**How the pressure is chosen to give CsCuCl3 (P6_3/mmc) a wanted density of states near the Fermi level**

In this example, the pressure is sought at which the density of states near the Fermi level of CsCuCl3 (P6_3/mmc) reaches 0.77 states/eV per atom, within 0.01 states/eV per atom. The question is answered by calculations with PBE in VASP 6.6.1. The choice of settings is limited, since a run can be set up only at 0, 1, 2 and 3 GPa.

At 0 GPa, the first run gives 0.82 states/eV per atom.

The search was started at an extreme setting, and the result came out too high. Only one direction is left open. With 1 GPa, the next run yields 0.77 states/eV per atom. This is within the tolerance, so the search is complete.